For V2WN3 (P3), we are looking for the biaxial strain in the (0001) plane that gives a density of 9.045 g/cm³ within 0.008 g/cm³. Each run is a CHGNet 0.3.0 calculation in the chgnet package. Runs are only possible at -1, 0, +1 and +2 %.

First up is the run at 0 %, which gives 9.070 g/cm³. So far the result is too high. Since stretching a crystal usually lowers its density, we moved to +1 % next, and that gave 9.030 g/cm³. We have run out of settings to try. 0 % and +1 % sit next to each other and their results straddle 9.045 g/cm³, but neither is close enough. The better of the two is +1 %, giving 9.030 g/cm³. A linear estimate places the target near +0.6 %.